Among 8 crystals with the fluorite structure, the one with a Fermi velocity of 8.28 ×10⁵ m/s is to be found, to within 0.20 ×10⁵ m/s. The candidates are calculated one at a time in GPAW 26.7.0 with LDA. The table below gives the known mean atomic mass of all candidates.

```
candidate  mean atomic mass (u)
ZrH2                         31
RhO2                         45
SiPb2                       147
LaH2                         47
AuO2                         76
PdSi2                        54
ScH2                         16
AuSn2                       145
```

In earlier results for crystals with the fluorite structure, crystals with a higher mean atomic mass mostly showed a higher Fermi velocity. Candidates are therefore picked with this trend in mind. First, AuO2 is calculated, and a value of 3.32 ×10⁵ m/s is found. A higher mean atomic mass should bring the value up, so SiPb2 is chosen, with 147 u. Its result is 8.23 ×10⁵ m/s. This result lies within the tolerance, and the search among the crystals is stopped here after two runs.